### Which of the crystals that contain lanthanum came closest to the wanted formation energy

Which of 11 crystals that contain lanthanum had a formation energy of −3.192 eV/atom, within 0.100 eV/atom? To find out, we calculated the formation energy of one candidate at a time, using LDA in Quantum ESPRESSO.

For each candidate, the mean nearest-neighbour distance was available from earlier calculations, and we gathered these values into the table below.

```json
[
  {"candidate": "La4P3Te (Pm-3m)", "mean nearest-neighbour distance (Å)": 3.025},
  {"candidate": "La2ScFeO6 (P4/mmm)", "mean nearest-neighbour distance (Å)": 2.059},
  {"candidate": "LaSi6 (Cmcm)", "mean nearest-neighbour distance (Å)": 2.455},
  {"candidate": "LaInO3 (P3m1)", "mean nearest-neighbour distance (Å)": 2.230},
  {"candidate": "La2TiMnO6 (Fm-3m)", "mean nearest-neighbour distance (Å)": 2.049},
  {"candidate": "LaAl2 (cubic Laves)", "mean nearest-neighbour distance (Å)": 2.989},
  {"candidate": "LiLa (CsCl type)", "mean nearest-neighbour distance (Å)": 3.243},
  {"candidate": "KLaZr2O6 (I-42m)", "mean nearest-neighbour distance (Å)": 2.173},
  {"candidate": "La2AlFeO6 (Fm-3m)", "mean nearest-neighbour distance (Å)": 2.019},
  {"candidate": "KLaHf2O6 (P4/mmm)", "mean nearest-neighbour distance (Å)": 2.184},
  {"candidate": "La4SbAs3 (Pm-3m)", "mean nearest-neighbour distance (Å)": 3.079}
]
```

Among crystals that contain lanthanum, a larger mean nearest-neighbour distance had mostly gone together with a higher formation energy in earlier results. This pattern helped us decide which candidate to try.

The first candidate was La4SbAs3, and its formation energy came out as −1.438 eV/atom.

The result was above the target. We therefore picked LaSi6, with a smaller mean nearest-neighbour distance of 2.455 Å, and got −0.201 eV/atom.

The result for LaSi6 moved away from the target, against the rule of thumb. So the mean nearest-neighbour distance was not all that mattered. We continued the search. Since the value was too high, the next candidate needed a smaller mean nearest-neighbour distance. We took La2AlFeO6 (2.019 Å), which gave −3.218 eV/atom.

This crystal met the target of −3.192 eV/atom within the tolerance, so we stopped.